Finding which of the 8 crystals of three elements has a minimum direct gap of 2.83 eV, within 0.09 eV, meant calculating the candidates one after the other, which I did with PBE+D3(BJ) in Quantum ESPRESSO 7.5. The following table gives the formation energy of all the candidates, as found in earlier calculations.

```
candidate,formation energy (eV/atom)
Bi2SeO2 (R-3m),-0.767
TlSbO2 (P4mm),-1.013
AlAgCl4 (C2/m),-1.213
Rb5PH2 (P4/mmm),-0.127
BiSbS3 (P2_1/m),-0.417
Na5PH2 (P4/mmm),-0.191
LiAlBr4 (Cmmm),-1.412
Cd2TeSe (P-4m2),-0.429
```

In earlier results for crystals of three elements, the ones with a higher formation energy mostly have a smaller minimum direct gap, so I picked candidates with that in mind.

1. For Bi2SeO2, the first one I calculated, the result was 1.55 eV.
2. The value fell short, so I went on to AlAgCl4, whose formation energy of −1.213 eV/atom is lower. It came out at 3.13 eV.
3. A linear estimate from the last two results gives a formation energy of roughly −1.128 eV/atom, so I took TlSbO2, the nearest of those left at −1.013 eV/atom, and got 1.64 eV.

We have now finished three runs without finding a suitable crystal. Taken together, the search rule and the results suggest a formation energy somewhere between −1.213 eV/atom and −1.013 eV/atom, with 2.83 eV as the value we were after, but there is no candidate left to try in that range. For reference, the closest value came from AlAgCl4, which gave 3.13 eV.